Calculations with PBEsol in GPAW are used to find the pressure for which Sc2AlInN4 (Imma) attains a lattice parameter a of 6.2434 Å, to within 0.0040 Å. The settings considered here are restricted to 0, 3, 6 and 9 GPa.

Starting at 9 GPa, the calculation gives 6.2146 Å. It is known that pressure usually shortens the lattice parameters. With the current value too low, the calculation was therefore repeated at 6 GPa, which yielded 6.2412 Å. The result is therefore sufficiently close to the target of 6.2434 Å, and no further runs were needed.